Using the unnamed code with r2SCAN, we look for the pressure at which the shortest interatomic distance of KF (rock salt) comes to 2.46 Å, to within 0.01 Å. Runs are possible only at -1, 0, 9 and 15 GPa.

Starting at 0 GPa yields 2.66 Å.

So far the result is too high. Because pressure usually brings the atoms closer together, the search turns to 15 GPa. The run there gives 2.46 Å. Target reached: 15 GPa gives 2.46 Å, close enough to 2.46 Å, after two runs in all.